Problem: at which biaxial strain in the (100) plane does the density of Sr3SiO (Imma) reach 4.05 g/cm³, within 0.01 g/cm³? I answer this with PBEsol calculations in VASP 6.6.1. I can only carry out calculations at -0.5, 0, +0.5 and +1 % and at no other setting.

My first calculation is at 0 %, and the result is 4.08 g/cm³. With the value too high, I use the fact that stretching a crystal usually lowers its density and pick +1 % next. This gives 4.02 g/cm³. From the last two points, a straight line gives roughly +0.50 %. The closest setting I can use is +0.5 %, and it gives 4.05 g/cm³. The result lies within the tolerance, and I end the search.